The question is at which biaxial strain in the (111) plane the mean nearest-neighbour distance of CaAu5 (F-43m) reaches 2.84 Å, within 0.01 Å. We answer it with PBEsol calculations in the unnamed plane-wave code. The settings we can actually compute are -3, -2, -1 and 0 %, and no others.

Run one, at 0 %: 2.88 Å. We are too high at the moment. We know that stretching a crystal usually moves its atoms apart. That points to -1 %, which gives 2.86 Å. From the last two runs, a straight line gives about -2.0 %. Closest available is -2 %, which gives 2.84 Å. This is close enough to 2.84 Å, within the tolerance. The search ends after three runs.